I searched for the pressure at which the lattice parameter a of Ga3Au (Pm-3n) comes to 5.1095 Å, with a tolerance of 0.0090 Å, running r2SCAN in VASP. My runs are limited to 0, 2.5, 5 and 10 GPa, with nothing in between.

My first run was at 0 GPa, which gives 5.2052 Å. The result so far is too high, and pressure usually shortens the lattice parameters. That points to 5 GPa, and the run there gave 5.1055 Å. That is within the tolerance, so I stopped there. I'd expect exactly 5.1095 Å at around 4.80 GPa, interpolating between the runs.